Finding the biaxial strain in its plane that gives Sc2GeTe4 (single layer) a chosen film height

The question is which biaxial strain in its plane brings the film height of Sc2GeTe4 (single layer) to 10.86 Å, within 0.03 Å. Calculations with rev-vdW-DF2 in Quantum ESPRESSO answer it. Runs are possible only at -2.4, -1.2, 0, +1.2 and +2.4 %.

Run one is at +2.4 %. It gives 10.76 Å. The first setting lay at the edge of the range. The resulting value was too low. The search could only continue in one direction. It continued with 0 %. The value there is 10.99 Å.

Fitting a straight line to the last two points puts the target at about +1.4 %. The run at +1.2 %, the nearest option, gives 10.87 Å. The value falls inside the tolerance. The search took three runs in all.